### The biaxial strain in the plane normal to [111] at which Al2Au (Fm-3m) attains a given volume per atom

At what biaxial strain in the plane normal to [111] does the volume per atom of Al2Au (Fm-3m) come to 18.39 Å³, within 0.04 Å³? This is settled by calculations with PBEsol in the unnamed plane-wave code. No settings other than -2.5, -2.08, -0.83, 0, +0.42, +0.83, +1.25, +1.67 and +2.08 % were accessible to the calculations.

The initial run at 0 % yields 18.03 Å³.

It is known that stretching a crystal usually gives it more volume. As the current value is too low, the next run uses +0.83 % and gives 18.20 Å³.

Drawn through the last two runs, a straight line meets the target at about +1.76 %. The next run is at +1.67 %, the nearest setting, and gives 18.39 Å³.

This is close enough to the target, and three runs suffice.